The task was to determine the pressure that brings the lattice parameter c of KYMgN2 (P-4m2) to 6.122 Å within 0.020 Å. I used PBEsol in Quantum ESPRESSO for this. As it stands, we can compute results at 0, 1, 2, 3 and 4 GPa and at no other settings.

The first run, at 0 GPa, gave 6.274 Å. With the result too high, I relied on the fact that pressure usually shortens the lattice parameters. That points towards 2 GPa, which gave 6.090 Å. The target therefore lies between the results at 0 GPa and 2 GPa, so the next run was at 1 GPa, between the two. It gave 6.176 Å. The target of 6.122 Å falls between the results for the neighbouring settings 1 GPa and 2 GPa. Since neither result is within the tolerance, no setting qualifies. The best available is 2 GPa, with 6.090 Å, and a linear estimate between the two results gives about 1.6 GPa.